We want to know at what share of B replaced by Al the volume per atom of BP (zinc blende) comes to 11.32 Å³, give or take 0.40 Å³. To find out, we run PBEsol in VASP. The settings we are able to run are 0, 25, 50, 75 and 100 %, and no others.

The first run, at 75 %, gives 18.00 Å³. Too high so far. To see which way the value moves, we try 25 % and get 13.69 Å³. Still short of the target, though moving the right way. At 0 %, further along, the result is 11.55 Å³. This value is close enough to the target, and we stop after three runs.